### The density of CaMgC2O6 (R-3) and the pressure that delivers it

We set out to find which pressure gives CaMgC2O6 (R-3) a density of 2.95 g/cm³, within 0.02 g/cm³, by calculating with PBE in Quantum ESPRESSO 7.5. Only certain settings are open to the calculations here, namely 0, 4, 8 and 12 GPa.

At 8 GPa, the starting point, the result is 3.00 g/cm³. At this point the value is too high. It is well established that pressure raises the density, so 4 GPa is the sensible next step. It gives 2.89 g/cm³. The target of 2.95 g/cm³ falls in the gap between two neighbouring settings, 4 GPa and 8 GPa, and neither result is within the tolerance. The search therefore stops with 8 GPa as the closest, at 3.00 g/cm³. Drawing a straight line between the two results suggests the target would be met at about 6.2 GPa.